**Finding the shear strain between [001] and [110] at which K2Te (antifluorite) reaches a target minimum direct gap**

The aim of this numerical experiment is to find the shear strain between [001] and [110] at which the minimum direct gap of K2Te (antifluorite) reaches 2.21 eV, within 0.01 eV, using LDA calculations in CP2K 2026.2. Within the present set of calculations, the setting can take only the values 0, +2.25, +4.5 and +6.75 %, and values in between are not accessible.

The search opens with a run at 0 %, which gives 2.24 eV.

With the first run placed at the outermost setting and its result above the target, every remaining candidate lies on one side. The next step is +2.25 %, and it gives 2.21 eV. That is close enough to the target, so the search stops at this point, having taken two runs.